Which of these 12 crystals of three elements has a minimum direct gap of 1.189 eV, within 0.070 eV? We find out by calculating minimum direct gap for one candidate after another with optB88-vdW in CP2K.

Here is the volume per atom of each candidate, from earlier calculations:

| candidate | structure | volume per atom (Å³) |
|---|---|---|
| RbBiS2 | R-3m | 29.590 |
| Sc2Ge2O7 | C2/m | 12.736 |
| Sn4PbTe5 | I4/mmm | 34.839 |
| Bi2Te2Se | R-3m | 34.612 |
| Al4As3P | P-43m | 22.810 |
| Al3Ga2As5 | R3m | 23.773 |
| CuScO2 | R-3m | 12.959 |
| Rb2PtC2 | P-3m1 | 26.533 |
| VAlC2 | P6_3mc | 11.823 |
| KInSe2 | P-4m2 | 35.589 |
| Cd3PbS4 | R3m | 28.612 |
| Ba3SnS4 | Pm-3m | 32.009 |

For crystals of three elements, a larger volume per atom has mostly gone with a smaller minimum direct gap in earlier results, so that's a useful guide here.

Our first calculation is for Cd3PbS4, and it gives 1.279 eV. The value being too high, the search turns to RbBiS2, which has a larger volume per atom (29.590 Å³). Its calculated value is 1.688 eV. So RbBiS2 took us further from the target, even though volume per atom said otherwise. Volume per atom is only a rough guide, and the search continues. Since the result is above the target, we pick Bi2Te2Se with its larger volume per atom of 34.612 Å³. That gives 0.198 eV. Fitting a straight line through the last two results, we'd want a volume per atom of roughly 31.272 Å³. Ba3SnS4 comes closest among the rest at 32.009 Å³. It gives 1.195 eV. This crystal fits, and the search ends after four runs.